Task: among 10 crystals of four elements, identify one whose formation energy is −2.675 eV/atom to within 0.100 eV/atom. The formation energy is obtained with PBE calculations in the unnamed plane-wave code, one crystal at a time. Each candidate's mean atomic mass is already available and is listed here.

| candidate | structure | mean atomic mass (u) |
|---|---|---|
| NaLuAg8Sb4 | C2/m | 111 |
| BaCaZr2O6 | Cmmm | 46 |
| LaGaNi2Si | I4mm | 71 |
| CaTi2PbO6 | P4/mmm | 44 |
| Cd3Ge3Te5S | Pmmm | 102 |
| Zr2TiSiO8 | Cmmm | 32 |
| YAlGaN3 | P3m1 | 38 |
| CdSnTeS | R3m | 98 |
| ZrTiPb2O6 | P4/mmm | 65 |
| Ni3Pt5Si6Ge2 | Pm | 92 |

In earlier results for crystals of four elements, the mean atomic mass and formation energy mostly rise together, a higher mean atomic mass going with a higher formation energy. This shapes the choice.

Starting with Ni3Pt5Si6Ge2, the calculated formation energy is −0.540 eV/atom.

Too high. We therefore take CaTi2PbO6, whose mean atomic mass is lower (44 u), and obtain −2.677 eV/atom.

This crystal therefore meets the requirement, which ends the search.